### Selecting from crystals of two elements a crystal of given refractive index at 589 nm

The task is to find one of 11 crystals of two elements whose refractive index at 589 nm is 1.470, within 0.090. The refractive index at 589 nm is obtained from calculations with HSE06 in VASP 6.6.1, made for a single candidate at a time. Previous calculations have already established the band gap of the candidates, and these values are listed here.

| candidate | band gap (eV) |
|---|---|
| SiN2 (Pa-3) | 6.9 |
| MgAs4 (P2_1/c) | 0.7 |
| CaH2 (fluorite) | 1.1 |
| FeSi (P2_13) | 1.5 |
| LiO (P4_2/mnm) | 5.5 |
| In2S3 (Cc) | 2.7 |
| BeS (P4_2/mnm) | 4.3 |
| CaF2 (fluorite) | 9.3 |
| MgO (rock salt) | 6.6 |
| ZnS (P6_3mc) | 3.3 |
| MgP4 (P2_1/c) | 1.2 |

Earlier results for crystals of two elements show that those with a larger band gap mostly have a lower refractive index at 589 nm. This guides the choice among the candidates.

We begin with CaH2, for which the calculation gives 1.888.

Being too high, this points towards a larger band gap. The candidate In2S3, with a band gap of 2.7 eV, gives 2.367.

That In2S3 moves the result away from the target runs against the rule of thumb and indicates that more than the band gap is involved. The search continues from here. Since the result exceeds the target, we turn to a larger band gap and take LiO, with 5.5 eV, which gives 1.518.

The value lies within the tolerance, so this is the crystal the search was meant to find.